The question is which biaxial strain in the (001) plane brings the mean nearest-neighbour distance of Ge7C (C2/m) to 2.192 Å, within 0.001 Å. Calculations with PET-OMAD-S in UPET 0.3.1 answer it. Runs are possible only at 0, +0.75, +1.5 and +2.25 %.

Run one is at +0.75 %. It gives 2.181 Å. So far the result is too low. Since stretching a crystal usually moves its atoms apart, the next setting is +2.25 %. It gave 2.193 Å. This is within the tolerance. The search ends. An interpolation between the runs places an exact 2.192 Å at about +2.125 %.